# Finding the biaxial strain in the (0001) plane that gives Ga3InSe3S (P3m1) the minimum direct gap we want

At which biaxial strain in the (0001) plane does Ga3InSe3S (P3m1) reach a minimum direct gap of 0.834 eV, within 0.040 eV? We answer that by running r2SCAN+D3(BJ) calculations in VASP. The runs are limited to -1, 0, +1 and +2 %, with nothing in between.

Starting at 0 %, we get 1.120 eV. We're over the target. To see which way things go, we try −1 %, and that gives 1.333 eV. If you draw a straight line through the last two points, it reaches the target near +1.3 %. So we go to +1 %, the closest available, and get 0.909 eV. The last step helped but fell short. Going on to +2 %, we get 0.724 eV. The target of 0.834 eV lies between the results for +1 % and +2 %, which are neighbouring settings, but neither one is within the tolerance. The closer of the two is +1 %, at 0.909 eV. A straight line between the two results would hit the target at about +1.4 %.